Search for Zr9Pd11 (I4/m): at what pressure is the mean nearest-neighbour distance equal to 2.75 Å, within 0.01 Å? Each run is an r2SCAN calculation in VASP 6.6.1. Runs are available only at 0, 4, 8 and 16 GPa.

Starting at 8 GPa gives 2.73 Å. The value is too low, and pressure usually brings the atoms closer together. So 4 GPa comes next. It gives 2.75 Å. This is within the tolerance. The search ends.